### Finding the wanted density of states near the Fermi level among crystals that contain niobium

The task is to find, among 12 crystals that contain niobium, one whose density of states near the Fermi level is 0.28 states/eV per atom, within 0.02 states/eV per atom. I calculate candidates one by one with HSE06 in the unnamed plane-wave code. Before these calculations, r2SCAN serves to relax the crystal structures. For each candidate, the mean atomic mass is already known. The table gives it.

```
candidate          mean atomic mass (u)
TaNbVN3 (P-6)                     61.14
NbSiC2 (P6_3mc)                   36.25
HfTaNb2C2 (P3m1)                  94.88
NbS (NiAs type)                   62.48
Ti3Nb3Si4 (Amm2)                  53.47
Nb4Cu3 (P6/mmm)                   80.32
NbPdSi (P-62m)                    75.80
Ti3NbAl2N2 (P3m1)                 39.81
ZrTaNbRu3 (P4mm)                 111.38
HfNb2C3 (P-3m1)                   66.72
TiTaNbRu3 (P4mm)                 104.16
NbMo5 (P4/mmm)                    95.44
```

For crystals that contain niobium, earlier results show the mean atomic mass and the density of states near the Fermi level mostly rising together. I use this to pick the next candidate. ZrTaNbRu3 goes first, at 0.75 states/eV per atom. Too high, so I move to a lower mean atomic mass. Ti3Nb3Si4 has 53.47 u and comes out at 0.27 states/eV per atom. That is within the tolerance, so this is the crystal the search was for.